The maximum atomic spin moment of LiFe6Ge3Sn (R3m) should come to 1.97 μB (tolerance 0.01 μB). The biaxial strain in the (0001) plane is varied, and each setting is calculated with PBEsol in Quantum ESPRESSO. We can set up runs at -2.4, -1.6, -0.8 and 0 % and at no other setting.

Run 1, at 0 %, yields 2.03 μB.

With the first run at the end of the range and the result too high, the search can only go one way. -1.6 % comes next and gives 1.87 μB.

On a linear estimate the target lies at about -0.60 %. The closest setting that can be run is -0.8 %: 1.97 μB.

This meets the target of 1.97 μB. Search ends.